We have 16 crystals that contain indium to choose from. We want one with a shear modulus of 103.17 GPa, give or take 4.00 GPa. Each candidate is calculated in turn with PET-MAD-S 1.6 in UPET. Here is the formation energy of each candidate, as found in earlier calculations.

```
candidate	formation energy (eV/atom)
Ga3In2Sb4P (R3m)	-0.20
AlGaIn2P4 (Cm)	-0.48
ScInTe2 (R-3m)	-1.02
ScGa2In3N6 (Cm)	-0.56
Li2In2SeS3 (C2)	-1.13
In8SbAs4PN2 (P1)	-0.13
NaIn3Sb2Te2 (P-4m2)	-0.49
Y6ScInN8 (P2/m)	-1.76
Y2InN3 (Immm)	-1.33
Y2ScInN4 (Cm)	-1.52
AlIn2AsN2 (Imm2)	-0.39
In5As2P3 (R3m)	-0.37
YSc2InAs4 (I4/mmm)	-1.19
Al2In4Sb4PN (P-4m2)	-0.10
GaInAs2 (P-4m2)	-0.39
Al2In (CdI2 type)	0.15
```

Among crystals that contain indium, a higher formation energy mostly goes with a lower shear modulus, according to earlier results. That helps us pick the next candidate.

The first candidate is ScInTe2. Its shear modulus comes out as 24.75 GPa. That is too low. So next we pick a crystal with a lower formation energy: Y6ScInN8, at -1.76 eV/atom. It gives 109.82 GPa. From the last two results, a straight line points to a formation energy of roughly -1.70 eV/atom. We take Y2ScInN4, with -1.52 eV/atom, as the closest. It gives 101.05 GPa. So the search ends here, after three runs. This is the crystal we wanted.